We have 14 lead-doped crystals and want one whose substitution energy is 4.80 eV, give or take 0.30 eV. The substitution energy is calculated with PET-OMat-S+D3(BJ) in UPET, one candidate at a time.

From previous calculations we know the distance to the site's neighbours for every candidate. Here they are:

<table>
<tr><th>candidate</th><th>crystal structure</th><th>defect</th><th>mean distance to neighbours (Å)</th></tr>
<tr><td>SrF2</td><td>I4/mmm</td><td>Pb-doped, −2.25% biaxial strain in the (001) plane, cell of 24 atoms</td><td>2.53</td></tr>
<tr><td>GaIn3Se3S</td><td>P3m1</td><td>Pb-doped, cell of 32 atoms</td><td>2.83</td></tr>
<tr><td>CuInS2</td><td>I-42d</td><td>Pb-doped, cell of 32 atoms</td><td>2.78</td></tr>
<tr><td>SbI3</td><td>R-3</td><td>Pb-doped, −0.5% biaxial strain in the (0001) plane, cell of 32 atoms</td><td>3.18</td></tr>
<tr><td>Bi2BrClO2</td><td>P4mm</td><td>Pb-doped, cell of 24 atoms</td><td>2.52</td></tr>
<tr><td>YPtSb</td><td>half-Heusler</td><td>Pb-doped, cell of 24 atoms</td><td>2.87</td></tr>
<tr><td>CaF2</td><td>fluorite</td><td>Pb-doped, cell of 48 atoms</td><td>2.51</td></tr>
<tr><td>Rb2SnBr6</td><td>Fm-3m</td><td>Pb-doped, cell of 36 atoms</td><td>2.73</td></tr>
<tr><td>Ba3HfTi2O9</td><td>Pmm2</td><td>Pb-doped, cell of 30 atoms</td><td>2.92</td></tr>
<tr><td>Al2GaN3</td><td>Cm</td><td>Pb-doped, cell of 36 atoms</td><td>2.16</td></tr>
<tr><td>GaInSe2</td><td>P3m1</td><td>Pb-doped, cell of 32 atoms</td><td>2.82</td></tr>
<tr><td>SbBr3</td><td>R-3</td><td>Pb-doped, cell of 32 atoms</td><td>3.01</td></tr>
<tr><td>SrLaAlO4</td><td>I4mm</td><td>Pb-doped, cell of 35 atoms</td><td>2.15</td></tr>
<tr><td>NaSrIn3P4</td><td>P-43m</td><td>Pb-doped, cell of 36 atoms</td><td>2.66</td></tr>
</table>

Among lead-doped crystals, a larger distance to the site's neighbours has mostly gone with a lower substitution energy in earlier results, so that is our guide here. Our first calculation, for Pb-doped Rb2SnBr6, gives 1.36 eV. That is too low, so we moved to a crystal with a smaller distance to the site's neighbours: Pb-doped CaF2, at 2.51 Å. It gives 4.99 eV. This crystal meets the target of 4.80 eV, which completes the search.